For Cd4HgTe5 (I-4), we look for the biaxial strain in the (001) plane that gives a mean nearest-neighbour distance of 2.783 Å, accepting a deviation of 0.001 Å. The runs are done with UPET at the PET-OMAD-S+D3(BJ) level. Each run must use one of the settings -1, 0, +1 and +2 %. Other settings are not available.

Run 1 is made at 0 %. Result: 2.778 Å. Known from physics: stretching a crystal usually moves its atoms apart. With the current value too low, the search moves to +1 % and obtains 2.782 Å. The result is within the tolerance, which completes the search. In total we made two runs.